In this exercise I search 17 crystals that contain gallium for a formation energy of -2.72 eV/atom, within 0.10 eV/atom, calculating one candidate at a time with PBE in VASP.

Earlier calculations give the volume per atom for each candidate, as listed here.

| candidate | structure | volume per atom (Å³) |
|---|---|---|
| ZnAlGa3CdO8 | Cm | 11.10 |
| Tb2Ga12Co | P4/nbm | 18.52 |
| Y2Ga9Co3 | Cmcm | 15.89 |
| GaInAsP | P-4m2 | 25.03 |
| AlGaIn2Sb4 | P1 | 33.21 |
| V3Ga3PtRh2 | P-62m | 14.32 |
| Al2Ga6Sb2AsP5 | Pm | 23.34 |
| GaCuO2 | P3m1 | 12.56 |
| Ga3In3Sb5N | Cm | 29.12 |
| DyGa4Fe6Au2 | Immm | 14.87 |
| Sc10GaInN12 | C2/m | 11.54 |
| SrScGaO4 | I4mm | 12.69 |
| LuYGa2O6 | I-42m | 11.12 |
| LaAl2GaO6 | R3 | 10.73 |
| Ga4BiSb3 | P-4m2 | 30.88 |
| Ga3In2AsP4 | Imm2 | 23.58 |
| Dy2Ga9FeCo2 | Cmcm | 15.94 |

In earlier results for crystals that contain gallium, the volume per atom and the formation energy mostly rise together: a larger volume per atom usually means a higher formation energy. I let this guide the search.

I begin the search with V3Ga3PtRh2 and obtain -0.41 eV/atom.

Too high. The next candidate should have a smaller volume per atom, so I pick LaAl2GaO6 (10.73 Å³), which gives -2.72 eV/atom.

So this crystal is the one I wanted, and I stop here.